This search looks for the biaxial strain in the (100) plane that brings the density of Ga2SeS2 (Imm2) to 3.77 g/cm³. A deviation of up to 0.01 g/cm³ is accepted. All runs use PBE in VASP 6.6.1. Calculations could be carried out at -1.2, 0, +1.2 and +2.4 % and at no other settings.

At 0 %, the calculation yields 3.95 g/cm³.
The result so far is too high. It is known that stretching a crystal usually lowers its density. The next run therefore uses +2.4 %. It gives 3.78 g/cm³.
The result falls within the tolerance. In total, the search took two runs.